Looking through films that contain gallium for a given electron affinity

Among 16 films that contain gallium, which one reaches an electron affinity of 3.46 eV within 0.04 eV? The electron affinity is calculated for a single candidate at a time, using r2SCAN in VASP. Earlier calculations provide the band gap of every candidate. We collect them in the following table.

| candidate | crystal structure | film | band gap (eV) |
|---|---|---|---|
| GaSb(110) | zinc blende | 6.5 Å | 0.245 |
| GaTlTe2(100) | I4/mcm | 8.4 Å | 1.118 |
| Ga2SbAs(11-20) | P3m1 | 6.2 Å | 0.704 |
| Ga5Sb2As2P(11-20) | R3m | 8.2 Å | 1.127 |
| Ga2PN(11-20) | R3m | 7.0 Å | 1.317 |
| Al3GaBiAs3(11-20) | R3m | 10.3 Å | 0.650 |
| AlGaIn4N6(010) | Cm | 15.3 Å | 0.983 |
| AlGa2N3(100) | Cmc2_1 | 9.5 Å | 2.657 |
| Ga2O3(0001) | R-3c | 9.0 Å | 3.495 |
| GaAgO2(11-20) | R-3m | 6.0 Å | 1.212 |
| Ga2InSbAs2(100) | Imm2 | 4.2 Å | 1.544 |
| Al2GaInSbAs3(010) | Cm | 4.2 Å | 1.958 |
| AlGa4P5(11-20) | R3m | 3.8 Å | 2.256 |
| Ga2BSbAs2(11-20) | P3m1 | 5.8 Å | 0.251 |
| GaCuTe2(110) | I-42d | 6.4 Å | 0.556 |
| AlGa4As5(11-20) | R3m | 4.0 Å | 1.976 |

Among films that contain gallium, a larger band gap has mostly gone together with a smaller electron affinity in earlier results. This helps us decide which candidate to try.

Starting with GaSb(110), we get 4.55 eV.

The result is above the target, so we pick a crystal with a larger band gap. AlGa4P5(11-20), at 2.256 eV, gives 3.67 eV.

From the last two results, a straight line reaches the target at a band gap of about 2.736 eV. We take AlGa2N3(100) (2.657 eV), the nearest remaining candidate, and get 3.46 eV.

With this result inside the tolerance, the search has found its crystal after three runs.